Determination of the biaxial strain in the (001) plane that sets the density of Ni5Ir3Si6Ge2 (Pm)

Target: a density of 9.126 g/cm³ for Ni5Ir3Si6Ge2 (Pm), within 0.020 g/cm³. Variable: biaxial strain in the (001) plane. Method: PBE in VASP. Runs are possible only at the following settings: -2, -1, 0, +1 and +2 %.

Run 1 is made at 0 %. Result: 9.028 g/cm³. With the result too low, the search turns to the side indicated by physics: stretching a crystal usually lowers its density. Accordingly, −2 % is run next and returns 9.196 g/cm³. By a linear estimate through the last two points, the target lies at about −1.2 %. The next run uses −1 % and yields 9.112 g/cm³. This meets the target of 9.126 g/cm³ within the tolerance, and the search is complete after three runs.

The table that follows summarizes every run, in the order in which it was made.

```
strain (%)  density (g/cm³)
0                     9.028
−2                    9.196
−1                    9.112
```